## The lattice parameter b of SrSnO3 (Imma) as a function of share of O replaced by S

For SrSnO3 (Imma), we seek the share of O replaced by S giving a lattice parameter b of 8.03 Å, with a tolerance of 0.04 Å, from HSE06 calculations carried out in the unnamed plane-wave code. Calculations are available only at 0, 2.78, 4.17 and 16.67 %.

The calculation at 2.78 %, the starting point, gives 8.20 Å. The result lies above the target. To establish the direction, a second run at 0 % is needed, and it gives 8.04 Å. The run at 0 % gives 8.04 Å, which meets the target of 8.03 Å. The search took two runs.